## Strain along [010] under uniaxial stress as a means to set the volume per atom of NaLaZn2Ag2 (Cm)

At which strain along [010] under uniaxial stress does the volume per atom of NaLaZn2Ag2 (Cm) reach 22.444 Å³, within 0.010 Å³? We answer this with PBE calculations in SIESTA. Calculations are available only at -1.6, -0.8, 0, +0.8 and +1.6 %.

Starting at 0 % gives 22.548 Å³. The result so far is too high. Given that stretching a crystal usually gives it more volume, -1.6 % is run next and yields 22.450 Å³. This is within tolerance of the target, and no further runs are needed.